### Young's modulus of crystals that contain copper: search for a target value

Which of 9 crystals that contain copper has a Young's modulus of 117 GPa, within 4 GPa? The Young's modulus is calculated with r2SCAN+D3(BJ) in the unnamed code, one candidate at a time. The table lists the formation energy of each candidate from earlier calculations.

| candidate | structure | formation energy (eV/atom) |
|---|---|---|
| ScInCu2O4 | P-3m1 | -1.9644 |
| GaInCu2O4 | P-3m1 | -1.3680 |
| CuH12C4Br2N20 | P4nc | -0.0361 |
| MgCuBi | half-Heusler | -0.1456 |
| AlInCu2O4 | P-3m1 | -1.7039 |
| LiCuS | half-Heusler | -0.8986 |
| CuH12C4N20Cl2 | P4nc | -0.0589 |
| CuH12C4N20F2 | P4nc | -0.1362 |
| LuInCu2O4 | P-3m1 | -1.9487 |

Earlier data on crystals that contain copper show that the Young's modulus is mostly lower where the formation energy is higher. This holds for crystals that contain copper and directs the search. The first candidate is AlInCu2O4, with a Young's modulus of 142 GPa. With the value too high, the next candidate is GaInCu2O4, with a higher formation energy (-1.3680 eV/atom). It yields 128 GPa. Linear estimation places the target at a formation energy near -1.1041 eV/atom. Among the candidates left, LiCuS lies nearest, at -0.8986 eV/atom, and its result is 117 GPa. The crystal matches the target of 117 GPa. The search ends after three runs.